## Which share of S replaced by Se gives BaS (rock salt) the wanted density

The question for BaS (rock salt) is which share of S replaced by Se gives a density of 4.85 g/cm³ within 0.03 g/cm³. Runs with PBE in GPAW 26.7.0 settle it. The available runs cover 0, 50, 75 and 100 % and no other settings.

At 75 %, the first result is 4.69 g/cm³. This is too low, and one run does not show which way to go. A second run at 0 % gives 4.20 g/cm³. Drawing a straight line through the last two points gives about 99 %. The nearest setting we can use, 100 %, yields 4.84 g/cm³. With this, the target is met and the search is complete.